Sought: the biaxial strain in the (001) plane at which the band gap of LiIn2CuSe4 (I-4) reaches 1.34 eV, within 0.01 eV. This is answered by calculations with HSE06 in the unnamed plane-wave code. Relaxation of the structures was done earlier, with PBE, a different method. Runs can be performed at the following settings only: -3.6, -2.4, -1.2 and 0 %.

First, 0 % is tried, giving 1.40 eV. An extreme setting was used first and produced a result above the target. Only one side of the range is left to search. -2.4 % gave 1.34 eV. This is close enough to the target. The search was completed in two runs.